A search for maximum gap near the Fermi level among point defects in crystals that contain zinc

Among 10 point defects in crystals that contain zinc, which one reaches a maximum gap near the Fermi level of 0.4 eV, within 0.1 eV? Calculations with PBEsol in VASP go through them one at a time.

The table below shows each candidate's distance to the site's neighbours, as found in earlier calculations.

```
candidate   crystal structure                      defect  mean distance to neighbours (Å)
InGaZnO4                  R3m  Ca-doped, cell of 28 atoms                             2.32
VZn2AsO7                   Cm  Br-doped, cell of 33 atoms                             2.38
ZnCd7Se8                 P3m1  Hg-doped, cell of 48 atoms                             2.65
ZnCdSn2O6                  R3  Si-doped, cell of 40 atoms                             1.83
Mg3ZnSi4N8                 P1                     6.25% O                             1.74
ZnGeP2                  I-42d  Se-doped, cell of 32 atoms                             2.50
MgZnTe2                  P3m1                    16.7% As                             2.59
ZnH8Br2N4                C2/m  Si-doped, cell of 30 atoms                             1.49
MgZn2O3                  P31m  Al-doped, cell of 36 atoms                             1.80
Zn2TeS                    R3m  In-doped, cell of 28 atoms                             2.76
```

The choice is guided by a trend seen earlier for point defects in crystals that contain zinc: those with a larger distance to the site's neighbours tend to have a smaller maximum gap near the Fermi level. For the first candidate, Si-doped ZnH8Br2N4, the calculated maximum gap near the Fermi level is 2.3 eV. That is too high, so a crystal with a larger distance to the site's neighbours is next: Hg-doped ZnCd7Se8, whose distance to the site's neighbours is 2.65 Å. It gives 0.4 eV. That is a match, which ends the search after two runs.